Search for the pressure that gives Zr2PbO3 (P-6m2) a target volume per atom

At which pressure does Zr2PbO3 (P-6m2) have a volume per atom of 13.8 Å³? A deviation of up to 0.1 Å³ is accepted. The search uses PBEsol calculations run in GPAW. The set of accessible settings is limited to 0, 3, 6 and 9 GPa.

At 9 GPa, the first run gives 13.2 Å³.

Status: the value is too low. Known relation: pressure lowers the volume per atom. Next setting: 6 GPa. Result: 13.5 Å³.

Drawing a straight line through the last two runs puts the target at about 3.0 GPa. The run is made at 3 GPa, as close as possible. It gives 13.8 Å³.

This value is within the tolerance around the target of 13.8 Å³. The search is complete after three runs.

The following table gives every run described so far. The rows follow the order in which the runs were made.

```
pressure (GPa),volume per atom (Å³)
9,13.2
6,13.5
3,13.8
```